# Selecting a crystal with a set Debye temperature from crystals of space group I4/mmm

Task: find which of 16 crystals of space group I4/mmm has a Debye temperature of 528.78 K, within 20.00 K. The Debye temperature is calculated for one candidate at a time with PET-OMat-S in UPET 0.3.1.

Each candidate is listed with its known mean atomic mass:

| candidate | mean atomic mass (u) |
|---|---|
| MnFeNi4Pt2 | 92.0 |
| Cs5Sr2Bi3 | 146.7 |
| Li4MgBi3 | 84.9 |
| Cr2Al | 43.7 |
| AlCu3Pt4 | 124.7 |
| CdPb2Te2Se | 143.5 |
| ZrCo2Si2 | 53.1 |
| VPt8 | 179.1 |
| ZnPb2Te2Se | 135.7 |
| Sc2TiS4Cl2 | 37.4 |
| HgPb2Te2Se | 158.2 |
| Ni2Cu2Ru | 69.1 |
| AgPdSn | 111.0 |
| LiHf2 | 121.3 |
| MnFeNi2Pt4 | 126.1 |
| YSc4N5 | 33.9 |

Earlier results for crystals of space group I4/mmm indicate that those with a higher mean atomic mass mostly have a lower Debye temperature, and the search uses this. LiHf2 comes first and gives 206.19 K. Too low. A candidate with a lower mean atomic mass is next, Cr2Al (43.7 u), which gives 586.58 K. The linear estimate from the last two results is a mean atomic mass of about 55.5 u. The closest candidate left is ZrCo2Si2, at 53.1 u, which gives 541.32 K. With this crystal the target 528.78 K is met, and the search ends after three runs.